Calculations with r2SCAN, carried out in Quantum ESPRESSO, are used to find the pressure at which SiS2 (Ibam) has a band gap of 2.434 eV, to within 0.030 eV. The crystal structures had previously been relaxed with PBE+D3(BJ). At settings other than 0, 2, 4 and 8 GPa, no runs could be done.

The calculation at 0 GPa serves as a starting point and gives 2.964 eV.

The value from the first run is too high, and that run used the extreme setting. Accordingly, the search continues on the one remaining side with 4 GPa, which gives 2.521 eV.

The direction was correct, the step too small. Continuing to 8 GPa gives 2.420 eV.

With 2.420 eV at 8 GPa, the target of 2.434 eV is met.